The question is which strain along [100] under uniaxial stress brings the effective hole mass of HfO2 (Pca2_1) to 1.839 mₑ, within 0.010 mₑ. Runs with PBEsol in SIESTA 5.4.2 are used to find it. The search is restricted to -1, 0, +1 and +2 %, since runs are possible at these settings alone.

The search begins at 0 %, which gives 1.868 mₑ. The value exceeds the target. A second setting, +2 %, is tried to see how the result responds. It gives 2.071 mₑ. The last step went the wrong way. The next run is at -1 %, on the other side. It gives 1.843 mₑ. This value is within the tolerance. The search ends after three runs.